The task: find one of 10 crystals that contain gallium whose minimum direct gap is 0.528 eV, within 0.100 eV. We calculate candidates one by one with PBEsol in VASP 6.6.1.

The table below shows the volume per atom for each candidate, taken from earlier calculations.

```
candidate	structure	volume per atom (Å³)
ScGa2In3As6	Cm	26.3
Al2GaBiAs2	I-4m2	25.6
Sr6GaN5	P6_3/mcm	20.5
GaIn2BN4	Pm	11.6
SrYGaO4	I4mm	12.4
NbGaF8	Cmmm	13.1
LaY2GaO6	P3m1	13.1
Ga3InN4	P-4m2	12.3
GaInS3	R3c	19.9
NbGaO4	Cmmm	10.9
```

Among crystals that contain gallium, a larger volume per atom mostly goes with a smaller minimum direct gap, as earlier results show. This guides our next pick.

We start with Sr6GaN5. The result is 0.238 eV. Below the target. Next comes GaInS3, with a smaller volume per atom of 19.9 Å³. It gives 0.523 eV. This crystal meets the target. No further calculation is needed.